For KAlSiO4 (P31c), the aim is a mean nearest-neighbour distance of 1.8282 Å, within 0.0010 Å. The question is what biaxial strain in the (0001) plane gets there, and AM05 calculations in SIESTA answer it. The search is confined to -3, -2, -1 and 0 %, as these are the only settings at which runs can be made.

To begin with, a calculation at 0 % yields 1.8395 Å. It is well established that stretching a crystal usually moves its atoms apart. Given that the current value is too high, −2 % is the natural next choice, and it yields 1.8305 Å. The last step went the right way but not far enough, so the next run goes further, to −3 %. It gives 1.8255 Å. Here the search comes up empty. Results for the neighbouring settings −3 % and −2 % enclose the target of 1.8282 Å, but both miss the tolerance. Closest is −2 %, at 1.8305 Å, and a straight line between the two results meets the target near −2.5 %.